Among 10 crystals of four elements, a crystal with a formation energy of -2.713 eV/atom, within 0.030 eV/atom, is sought. Each candidate is calculated in turn with SevenNet-0 using SevenNet 0.13.0. For every candidate, the mean atomic mass is known in advance, as listed here.

```
candidate	mean atomic mass (u)
SmMn2AlAs (I4mm)	72
ScAl2InO6 (Cm)	31
K2TaVS6 (P4/mmm)	50
AlIn2As2P (I-4m2)	73
AlGa5Sb5N (Cm)	83
ZrTi2MoSi8 (C222)	42
InAuTeSe (R3m)	130
FePdSn2Pb2 (C2)	136
AlGa4P2N3 (Cm)	41
Ag6SbAsO8 (P23)	61
```

The choice of candidates follows a trend seen in earlier results for crystals of four elements, where a higher mean atomic mass mostly goes with a higher formation energy.

For InAuTeSe, the first candidate, the formation energy comes out as -0.284 eV/atom. Since the value exceeds the target, a crystal with a lower mean atomic mass is chosen next. This is AlGa4P2N3, at 41 u, which gives -0.288 eV/atom. The value lies above the target, so ScAl2InO6, whose mean atomic mass is lower at 31 u, is calculated next. It gives -2.709 eV/atom. The search ends here, since this crystal meets the target within the tolerance.